# What biaxial strain in the (001) plane gives Al3InO6 (Cm) the wanted minimum direct gap

I search for the biaxial strain in the (001) plane that gives Al3InO6 (Cm) a minimum direct gap of 3.187 eV (tolerance 0.008 eV), calculating with PBE in the unnamed plane-wave code. I can only run the calculations at -1, -0.5, 0, +0.5 and +1 %.

Starting point: 0 %, giving 3.318 eV.

The value is above the target, but one point is not enough to know which way to go. At +1 % I get 3.183 eV. The result matches the target of 3.187 eV closely enough, so I end the search.